**Searching among crystals of space group Pmmm that contain molybdenum for a given Young's modulus**

This search runs through 8 crystals of space group Pmmm that contain molybdenum to find a Young's modulus of 257 GPa, allowing 3 GPa. Calculations with PET-OMAD-S in UPET are done for one crystal at a time. For each candidate, the mean nearest-neighbour distance is already available from previous calculations.

| candidate | mean nearest-neighbour distance (Å) |
|---|---|
| ZrMoSi2 | 2.62 |
| TiTaMo2 | 2.70 |
| HfMoO4F2 | 1.91 |
| ZrMoO4F2 | 1.92 |
| NbWMo6 | 2.72 |
| TaW2Mo | 2.74 |
| MoSnO4F2 | 1.90 |
| Ti2NbAl12Mo | 2.68 |

In earlier results for crystals of space group Pmmm that contain molybdenum, the mean nearest-neighbour distance and the Young's modulus mostly rise together: a larger mean nearest-neighbour distance comes with a higher Young's modulus. The search uses this. Starting with HfMoO4F2, the result is 187 GPa. A value below the target calls for a larger mean nearest-neighbour distance. The choice is ZrMoSi2, whose mean nearest-neighbour distance is 2.62 Å, and its result is 182 GPa. The value for ZrMoSi2 went against the rule of thumb, away from the target. This shows that the mean nearest-neighbour distance does not account for everything. The search carries on. Since the value is too low, the search moves to a larger mean nearest-neighbour distance. TaW2Mo, with 2.74 Å, gives 257 GPa. This crystal fulfils the condition. The search ends after three runs.